## Picking one of the crystals that contain carbon by its Debye temperature

The question was which of 11 crystals that contain carbon had a Debye temperature of 493 K, within 20 K. I calculated the Debye temperature for one candidate at a time with PET-OMat-S in UPET 0.3.1. For every candidate the mean atomic mass was already available, as listed below.

```
candidate  structure  mean atomic mass (u)
VC         rock salt                    31
Nb3CrC2           Cm                    59
Si7C              Pm                    26
Zr6CN5          P2/m                    52
Si3C5          P-43m                    18
Si5GeC4         Imm2                    26
Cr3Al2WC2       P3m1                    52
TiTa4NbC4       C2/m                    91
Ti2RuC2N       P-3m1                    39
CrAlMoC       P6_3mc                    47
Si9C              Cm                    26
```

Earlier results for crystals that contain carbon showed that those with a higher mean atomic mass mostly had a lower Debye temperature, so I used that to guide the choice.

The first candidate was Ti2RuC2N, and its Debye temperature came out as 671 K. The result was above the target, so the next candidate needed a higher mean atomic mass. I chose Zr6CN5 (52 u), which gave 632 K. Too high, so I moved to a higher mean atomic mass and tried Nb3CrC2, whose mean atomic mass is 59 u. The result was 485 K. Since that was close enough to 493 K, this crystal was the one sought.